Finding the shear strain between [100] and [001] at which FeNi6Pt (P4/mmm) attains a chosen mean nearest-neighbour distance

Using EAM in LAMMPS 22 Jul 2025, I searched for the shear strain between [100] and [001] at which the calculated mean nearest-neighbour distance of FeNi6Pt (P4/mmm) equals 2.4767 Å to within 0.0020 Å. Calculations can be carried out only at the following settings: 0, +1.12, +2.25 and +3.38 %.

My first run used 0 % and gave a value of 2.4892 Å. Starting from an extreme setting gave a value that was too high. With every remaining setting on one side, +2.25 % was tried next, and the result was 2.4635 Å.

From a linear estimate through the last two points, the target should lie at roughly +1.1 %. I chose +1.12 % as the nearest available setting, which gave 2.4772 Å. With this value inside the tolerance, I stopped the search after three runs in total.

The runs discussed so far are summarised below, in the order in which I made them.

| strain (%) | mean nearest-neighbour distance (Å) |
|---|---|
| 0 | 2.4892 |
| 2.25 | 2.4635 |
| 1.12 | 2.4772 |